**Finding the biaxial strain in the (10-10) plane that gives SiO2 (P6_222) a set mean nearest-neighbour distance**

At which biaxial strain in the (10-10) plane does the mean nearest-neighbour distance of SiO2 (P6_222) reach 1.6357 Å, within 0.0008 Å? optB88-vdW calculations in SIESTA 5.4.2 answer this. Calculations are limited to the settings -2.4, -1.2, 0, +1.2 and +2.4 %.

The first run, at 0 %, gives 1.6324 Å. So far the result is too low, and stretching a crystal usually moves its atoms apart. The search therefore moves to +1.2 % and obtains 1.6361 Å. The result is close enough to 1.6357 Å, and the search ends here.